Finding a target ionisation energy among films with (100) faces

We calculate the ionisation energy of 8 films with (100) faces one by one with PBEsol in the unnamed plane-wave code until one lands within 0.20 eV of 1.82 eV. The table below lists the mean nearest-neighbour distance of each candidate from earlier calculations.

<table>
<tr><th>candidate</th><th>crystal structure</th><th>film</th><th>mean nearest-neighbour distance (Å)</th></tr>
<tr><td>AlIn2Cu3O6(100)</td><td>C2/m</td><td>5.1 Å</td><td>1.8927</td></tr>
<tr><td>Sr3SiO(100)</td><td>Pnma</td><td>7.1 Å</td><td>2.5714</td></tr>
<tr><td>CsRbO2(100)</td><td>Imm2</td><td>8.4 Å</td><td>2.1171</td></tr>
<tr><td>MgFeF4(100)</td><td>Cmmm</td><td>6.7 Å</td><td>1.9620</td></tr>
<tr><td>GaInO3(100)</td><td>–</td><td>13 Å, In at the surface</td><td>1.9066</td></tr>
<tr><td>MgBi2O6(100)</td><td>P4_2/mnm</td><td>9.7 Å</td><td>2.0572</td></tr>
<tr><td>Ga5AsP3N(100)</td><td>Imm2</td><td>3.8 Å</td><td>2.1800</td></tr>
<tr><td>ZnHgSe2(100)</td><td>Pna2_1</td><td>3.6 Å</td><td>2.4283</td></tr>
</table>

The choice draws on earlier results for films with (100) faces: where the mean nearest-neighbour distance is larger, the ionisation energy is mostly lower. Starting with AlIn2Cu3O6(100), we obtain 5.52 eV. Above target. Next comes ZnHgSe2(100), with a larger mean nearest-neighbour distance (2.4283 Å), and the result is 5.52 eV. To bring the value down, we pick a crystal with a larger mean nearest-neighbour distance, Sr3SiO(100) at 2.5714 Å. It gives 1.97 eV. This crystal satisfies the target of 1.82 eV within the tolerance, and the search closes after three runs.